# Finding the pressure that gives HfZn2SnO6 (R3) a chosen band gap

The band gap of HfZn2SnO6 (R3) is to be brought to 2.87 eV, within 0.02 eV, by choosing the pressure. PBEsol calculations in GPAW 26.7.0 are used. The possible settings are 0, 4, 8 and 16 GPa. Values between them were not calculated.

The first run is made at 0 GPa. The result is 2.65 eV.

A result that is too low at an extreme setting leaves settings on one side only. The search therefore continued with 4 GPa. This run gave 2.77 eV.

A linear estimate from the last two runs puts the target near 7.3 GPa. The closest setting is 8 GPa, which gives 2.87 eV.

This is close enough to the target. The search took three runs in all.